# Selection of a crystal by effective hole mass from crystals of space group Pm

One candidate at a time, WC calculations in SIESTA give the effective hole mass of 13 crystals of space group Pm, until one reaches 0.475 mₑ within 0.060 mₑ.

From earlier calculations, the candidates have the following band gaps.

```
candidate     band gap (eV)
ZnCd3Se2S2            0.884
Zr2HfPb3O9            2.524
Mg2Zn5CdO8            1.015
MgZnCd2O4             0.549
Si3Ge3N8              3.116
ZrHfGe2O8             2.995
Mg2Ge3Sn3O8           0.892
MgZn2CdTe3Se          1.015
Ti3Si3N8              1.683
Mg2Zn3Cd3O8           0.602
Al4AsP3               1.646
Mg3CdSe2S2            2.026
Ta3VO10               1.049
```

In crystals of space group Pm, earlier results link a larger band gap mostly to a larger effective hole mass. This trend guides which candidate comes next.

We start with Mg2Ge3Sn3O8, which gives 1.673 mₑ.

Since the value exceeds the target, MgZnCd2O4 follows, with a smaller band gap (0.549 eV) and a result of 0.382 mₑ.

Linear estimation from the last two results suggests a band gap near 0.574 eV. Among the remaining crystals, Mg2Zn3Cd3O8 with 0.602 eV is closest and gives 0.419 mₑ.

The target of 0.475 mₑ is met by Mg2Zn3Cd3O8, at 0.419 mₑ, after three runs.